The target is a density of 3.23 g/cm³ within 0.20 g/cm³. Candidates are 14 crystals that contain boron, calculated successively with PBE in the unnamed plane-wave code. For guidance, the mean atomic mass of each candidate is listed:

| candidate | structure | mean atomic mass (u) |
|---|---|---|
| Si4B | I4_1/a | 25 |
| W3B | Cu3Au type | 141 |
| Sc4BP3 | Pm | 35 |
| BAs3 | Cu3Au type | 59 |
| CdCo3B | Pm-3m | 60 |
| Al3WB2 | P6/mmm | 48 |
| NaLiB2 | P-6m2 | 13 |
| Ga2BAs3 | I4/mmm | 63 |
| Sc4BP3 | P4/mmm | 35 |
| PdB6 | Fm-3m | 24 |
| In3B2As | P6/mmm | 74 |
| B3As2 | Cmmm | 36 |
| TiMoBC2 | P6mm | 36 |
| B3I | I4/mmm | 40 |

Guided by earlier results, in which crystals that contain boron with a higher mean atomic mass mostly show a higher density, the search proceeds accordingly.

For Si4B, the first candidate, the density is 2.40 g/cm³. This is too low, so a crystal with a higher mean atomic mass follows: Sc4BP3 (P4/mmm) (35 u), giving 3.29 g/cm³. This is the crystal sought, found after two runs.